This search varies the biaxial strain in the (001) plane for Mg2GeO4 (spinel). The target is a density of 4.35 g/cm³, give or take 0.01 g/cm³. The calculations use PET-MAD-S 1.6 in UPET. Calculations can be done for 0, +0.75, +1.5 and +2.25 % and for no other setting.

A run at 0 % comes first. It gives 4.39 g/cm³. So far the result is too high. Since stretching a crystal usually lowers its density, the next run uses +1.5 %. The result is 4.31 g/cm³. A linear estimate from the last two runs points to about +0.75 %. We run at +0.75 %, the closest setting available. The result is 4.35 g/cm³. This is close enough to the target of 4.35 g/cm³. The search is complete.

Here are the runs described above, listed in the order made.

```json
[
  {"strain (%)": 0, "density (g/cm³)": 4.39},
  {"strain (%)": 1.5, "density (g/cm³)": 4.31},
  {"strain (%)": 0.75, "density (g/cm³)": 4.35}
]
```